We wanted to find the biaxial strain in the (10-10) plane at which Ta2V3CN4 (P3m1) had a strain normal to the plane of -1.26 %, give or take 0.10 %. For that we ran PBE in VASP. Only the settings -2.4, -1.2, +1.2 and +2.4 % are admissible for the calculations.

To begin with we ran at -1.2 %, and the result was 0.66 %.

At this point the value was too high. We knew that a crystal that is stretched in a plane usually gets thinner across it, so we moved to +1.2 %, which gave -0.60 %.

Going by a straight line through the two latest results, the target sat at roughly +2.5 %. The closest setting on offer was +2.4 %, which came out at -1.19 %.

That fell inside the tolerance, and we were done after three runs.